The task is to find, among 17 crystals that contain scandium, a crystal with an effective electron mass of 0.311 mₑ, give or take 0.060 mₑ. Calculations with AM05, carried out in SIESTA, are made for one candidate after another.

Each candidate's minimum direct gap is available from earlier calculations, and the table that follows sets these values side by side.

```json
[
  {"candidate": "ScAuO2 (P6_3/mmc)", "minimum direct gap (eV)": 2.126},
  {"candidate": "La5ScO9 (P3m1)", "minimum direct gap (eV)": 3.306},
  {"candidate": "YScInN3 (P3m1)", "minimum direct gap (eV)": 2.033},
  {"candidate": "Y2Sc2InN5 (R3m)", "minimum direct gap (eV)": 1.141},
  {"candidate": "ScGaO3 (R3c)", "minimum direct gap (eV)": 3.786},
  {"candidate": "KMgScN2 (P-4m2)", "minimum direct gap (eV)": 2.522},
  {"candidate": "Sc2AlGaN4 (I-4)", "minimum direct gap (eV)": 2.855},
  {"candidate": "Sc2AlInN4 (Cm)", "minimum direct gap (eV)": 1.552},
  {"candidate": "Li2ScRhO4 (P-3m1)", "minimum direct gap (eV)": 1.313},
  {"candidate": "La2ScAlO6 (P-6m2)", "minimum direct gap (eV)": 3.414},
  {"candidate": "ScGaCu2O4 (P-3m1)", "minimum direct gap (eV)": 1.491},
  {"candidate": "Sc2SeO2 (I4/mmm)", "minimum direct gap (eV)": 2.001},
  {"candidate": "Sc2GaInS6 (P-3m1)", "minimum direct gap (eV)": 0.489},
  {"candidate": "Ba2ScTaO6 (P4/mmm)", "minimum direct gap (eV)": 1.139},
  {"candidate": "ScAlBi2O6 (P-6m2)", "minimum direct gap (eV)": 1.551},
  {"candidate": "ScTaO4 (I-4m2)", "minimum direct gap (eV)": 2.939},
  {"candidate": "ScAl2In3N6 (P31m)", "minimum direct gap (eV)": 1.394}
]
```

For crystals that contain scandium, earlier results suggest that the minimum direct gap and the effective electron mass tend to rise together: a larger minimum direct gap mostly comes with a larger effective electron mass. This guides the choice of candidates. For the first candidate, La2ScAlO6, the effective electron mass is found to be 1.019 mₑ. That result is too high, so a crystal with a smaller minimum direct gap comes next: KMgScN2, whose minimum direct gap is 2.522 eV. It gives 0.396 mₑ. If the last two results are joined by a straight line, the target falls at a minimum direct gap of about 2.400 eV. The nearest candidate still available is ScAuO2, at 2.126 eV, with a result of 0.608 mₑ. ScAuO2 brings the value further from the target, contrary to the guide. The minimum direct gap is therefore not all that counts, and the search continues. Being above the target, the result points toward a smaller minimum direct gap, so we calculate ScAlBi2O6 (1.551 eV) and find 0.289 mₑ. Because this result meets the target of 0.311 mₑ within the tolerance, this crystal is the one the search was after.